## The strain along [001] under uniaxial stress at which Ga2PN (Cm) reaches a desired band gap

At which strain along [001] under uniaxial stress does the band gap of Ga2PN (Cm) reach 0.41 eV, within 0.01 eV? Calculations with LAK in VASP answer this. A prior relaxation with PBEsol fixes the crystal structures used here. Only the settings 0, +0.5, +1 and +1.5 % are available for calculation.

At +1.5 %, the calculation returns 0.37 eV. No setting lies past the first one, and that first run gives a value that is too low. The search therefore turns to the remaining side and tries +0.5 %, which produces 0.45 eV. A linear estimate from the last two results points to about +1.00 %. We run the closest setting, +1 %, and get 0.41 eV. This one is within the tolerance, and the search finishes.